A target uniaxial stress of -0.70 GPa for AlGa3SbAs3 (Cm), within 0.20 GPa, is approached by varying the strain along [001] under uniaxial stress, with each run computed using PBEsol in VASP 6.6.1. The search was confined to the discrete settings -1.6, -0.8, +0.8 and +1.6 %.

At +1.6 %, a value of 1.60 GPa is obtained. -0.8 % was tried next, because the value so far was too high and more stretching needs more tensile stress. It gave -0.82 GPa. The result falls within the tolerance, and the search was terminated at this point. An interpolated setting of about -0.681 % is obtained for a value of exactly -0.70 GPa.